### Share of As replaced by Sb needed for a given density in AlTlAsP (P3m1)

This search varies the share of As replaced by Sb for AlTlAsP (P3m1). The target is a density of 5.690 g/cm³, give or take 0.005 g/cm³. The calculations use r2SCAN in VASP 6.6.1. Calculations can be done for 0, 25, 50, 75 and 100 % and for no other setting.

We start at 25 %. The result is 5.636 g/cm³. Too low so far. To find the direction, we try 0 %. The result is 5.604 g/cm³. Drawing a straight line through the last two results gives about 67 %. The nearest setting we can use is 75 %. There the value is 5.687 g/cm³. With 5.687 g/cm³ at 75 %, the target is met after three runs.